A search was made among 11 films with (11-20) faces for a surface energy of 1.325 J/m², within 0.030 J/m², with each candidate calculated in turn using EAM in LAMMPS. For each candidate, the mean nearest-neighbour distance obtained in earlier calculations is listed in the table that follows.

```
candidate        crystal structure    film  mean nearest-neighbour distance (Å)
Ag(11-20)                     R-3m   7.2 Å                                 2.81
TiAl4(11-20)                  R-3m   4.4 Å                                 2.74
Al2NiAg(11-20)                 R3m   4.3 Å                                 2.62
FeNi(11-20)                WC type   7.4 Å                                 2.43
AlCu(11-20)                WC type  11.0 Å                                 2.55
AlCuAg(11-20)                  R3m   4.3 Å                                 2.60
Al3Cu4(11-20)                 R-3m   5.4 Å                                 2.52
Cu3AgPt(11-20)                 R3m   6.8 Å                                 2.54
CoCuPt(11-20)                 P3m1   5.3 Å                                 2.50
FeCoNi(11-20)                 P3m1   6.3 Å                                 2.46
Al4NiCu2(11-20)                R3m   5.5 Å                                 2.57
```

Among films with (11-20) faces, a larger mean nearest-neighbour distance had been found mostly to go with a lower surface energy in earlier results. The search made use of this trend. Starting with Al2NiAg(11-20), the calculation gave 1.268 J/m². Being too low, the result led to the choice of AlCuAg(11-20), a crystal with a smaller mean nearest-neighbour distance of 2.60 Å, which yielded 1.334 J/m². This crystal satisfied the requirement of 1.325 J/m², and the search closed after two runs.